# Adjusting biaxial strain in its plane to reach a given ionisation energy in ZrSn3S8 (single layer)

At which biaxial strain in its plane does ZrSn3S8 (single layer) have an ionisation energy of 7.11 eV, within 0.02 eV? This is determined with HSE06 calculations in VASP 6.6.1. All structures had been relaxed with r2SCAN before these calculations. Calculations can be set up at -2.4, -1.2, 0, +1.2 and +2.4 % and at no other settings.

A first calculation at 0 % yields 7.30 eV.

Above target, direction unknown. Next run at +1.2 %: 7.37 eV.

A straight line through the last two runs reaches the target near -3.3 %. The nearest available setting, -2.4 %, gives 7.12 eV.

The result lies within the tolerance, and no further runs are needed.